# Crystals that contain scandium: selection by band gap

Which of 9 crystals that contain scandium has a band gap of 2.82 eV, within 0.08 eV? To answer this, the band gap is calculated for one candidate at a time with mBEEF in VASP 6.6.1. For each candidate, the mean nearest-neighbour distance is known from earlier calculations and is given here.

| candidate | structure | mean nearest-neighbour distance (Å) |
|---|---|---|
| ScVO4 | I4_1/a | 1.8089 |
| La3ScO | Pm-3m | 2.7615 |
| ScAlIn2N4 | R3m | 2.2142 |
| BaScO3 | cubic perovskite | 2.2789 |
| ScAlIn2N4 | P2/m | 2.1898 |
| Sc2GeTe2Se2 | R-3m | 2.6709 |
| ScPdP | half-Heusler | 2.5878 |
| LuScIn2N4 | P2/m | 2.3063 |
| Mg2Sc6N | Fm-3m | 2.4524 |

Earlier results for crystals that contain scandium show that those with a larger mean nearest-neighbour distance mostly have a smaller band gap, and this guides the choice. Calculation begins with ScAlIn2N4 (P2/m), which gives 1.32 eV. The value is below the target. Moving to a smaller mean nearest-neighbour distance, the search turns to ScVO4 (1.8089 Å), which gives 2.77 eV. With this value inside the tolerance, the search is complete after two runs.